The question considered here is which pressure gives PrBi2IO4 (P4/mmm) a band gap of 0.30 eV, to within 0.04 eV. It is answered with PBE+U calculations carried out in VASP 6.6.1. These calculations start from structures that had already been relaxed with PBEsol. The set of settings at which calculations were possible is limited to 0, 4, 8, 12 and 16 GPa.

Calculated at 0 GPa, the value is 1.04 eV. A value that is too high at an extreme setting leaves only one direction open. Accordingly, 4 GPa was examined next, and it gave 0.74 eV. A linear estimate from the last two runs places the target near 9.9 GPa. The closest setting that can be used is 8 GPa, and there the value is 0.50 eV. A straight line through the last two results reaches the target at about 11.3 GPa. The nearest available setting is 12 GPa, which gives 0.31 eV. This value meets the target of 0.30 eV within the tolerance, so no further runs are required.